This page records a search among 9 crystals of four elements for a minimum optical phonon frequency of 105 cm⁻¹ (tolerance 3 cm⁻¹). Calculations were done one by one with PBEsol in VASP.

The table below gives the bulk modulus of each candidate, taken from earlier calculations.

```
candidate,structure,bulk modulus (GPa)
Ga4SbAs2P,P-42m,67
LaScAl2O6,P-3m1,177
Rb2MgC2O6,R-3m,52
LuScNi2Sb2,R3m,111
Ga4InAs2P3,Cm,74
MgZnCdTe3,P6_3mc,41
Al3GaAs2P2,Pm,78
SrLiIn3P4,P-43m,53
ZrInAgTe3,P2_1/m,33
```

I chose the next candidate using a trend from earlier results for crystals of four elements: where the bulk modulus is higher, the minimum optical phonon frequency is mostly higher as well.

1. For Al3GaAs2P2, the first one I calculated, the minimum optical phonon frequency is 72 cm⁻¹.
2. Since the result is below the target, I picked LuScNi2Sb2, with a higher bulk modulus of 111 GPa. Its result is 107 cm⁻¹.

That is close enough to 105 cm⁻¹, so the search ends with this crystal.